The density of ZrCo3B2 (P6/mmm) should reach 7.891 g/cm³ within 0.006 g/cm³. The strain along [11-20] under uniaxial stress is varied to find the point. Method: r2SCAN, program: the unnamed code. The choice is limited to -1, 0, +1 and +2 %. Runs at other settings are not possible.

Run 1, at -1 %: 7.934 g/cm³.
Current value: too high. Since stretching a crystal usually lowers its density, the search moves toward +1 %. The run at +1 % gives 7.873 g/cm³.
By a straight line through the last two results, the target lies near +0.4 %. 0 % is the closest setting available. It yields 7.902 g/cm³.
Result: no available setting fits. The target of 7.891 g/cm³ falls between 0 % and +1 %. Neither result is within the tolerance. Best result: 0 %, with 7.902 g/cm³. A straight line between the two would hit the target near +0.4 %.